# Which of the crystals that contain thulium has the volume per atom we are after?

Which of 8 crystals that contain thulium has a volume per atom of 24.23 Å³, to within 0.30 Å³? We calculate the volume per atom for one candidate at a time, using PBE in VASP.

The following table gives the mean atomic mass of each candidate. These values are already known.

```
candidate	structure	mean atomic mass (u)
Tm6GaCo2	Immm	133
Nd9Tm3Fe2Bi4	Pm	153
Tm2Al9Ni3	Cmcm	54
Tb2TmCrNi2	Pnma	109
Pr3Tm2Cd4Ni2	Pbam	121
Tm6InCo2	Immm	138
TmCr5Ga7	Imm2	71
Ho3TmMn8	Cm	92
```

Among crystals that contain thulium, a higher mean atomic mass has mostly gone with a larger volume per atom in earlier results, and this helps us decide what to try next.

The search starts with Nd9Tm3Fe2Bi4, for which we obtain 29.78 Å³. We are above the target, so we go to Pr3Tm2Cd4Ni2, whose mean atomic mass is lower at 121 u. This gives 24.36 Å³. That falls within the tolerance, so the search among the crystals is complete.